Let's find which share of Si replaced by Ge brings the density of states near the Fermi level of WSi2 (I4/mmm) to 0.187 states/eV per atom, within 0.010 states/eV per atom. The calculations use PBEsol in the unnamed code. The set of possible runs is limited to 0, 12.5, 62.5, 87.5 and 100 %.

At 62.5 %, the first calculation comes out at 0.217 states/eV per atom. That's over the target, and a single run doesn't show the direction. So we try 0 %, and that gives 0.128 states/eV per atom. Somewhere between 0 % and 62.5 % the target must be reached, so we try 12.5 % next and get 0.145 states/eV per atom. The search ends without a match. Settings 12.5 % and 62.5 % are neighbours, and the target of 0.187 states/eV per atom lies between their results, but neither result is within the tolerance. The closer of the two is 62.5 %, at 0.217 states/eV per atom. Drawing a straight line between the two results, the target would be reached at about 42 %.